## Finding the biaxial strain in the (001) plane at which HgH4C3NCl2 (P-1) reaches a target minimum direct gap

At which biaxial strain in the (001) plane does the minimum direct gap of HgH4C3NCl2 (P-1) come to 2.789 eV, within 0.004 eV? This is determined with PBEsol+D3(BJ) in Quantum ESPRESSO 7.5. Before the calculations, each structure was relaxed with HSE06+D3. Calculations are available only at 0, +1, +2 and +3 %.

The first run, at 0 %, gives 2.744 eV. The first run used an extreme setting and gave a value below the target, so only settings on one side remain. The next is +1 %, which gives 2.787 eV. The result matches the target of 2.789 eV within tolerance, and no further runs are needed.